Using PBE in VASP 6.6.1, we looked for the share of O replaced by N at which the lattice parameter a of Ta2O5 (Cmmm) comes to 3.8731 Å, allowing a deviation of 0.0030 Å. Calculations are available only at 0, 5, 10 and 20 %, so the answer is limited to these settings.

A first calculation at 5 % yields 3.8895 Å.

Since the value is too high and one run cannot tell which way to go, we checked 0 % as well and found 3.8711 Å.

With this the target of 3.8731 Å is met within the tolerance, and the search is complete.

To reach exactly 3.8731 Å, the interpolated setting would be about 0.54 %.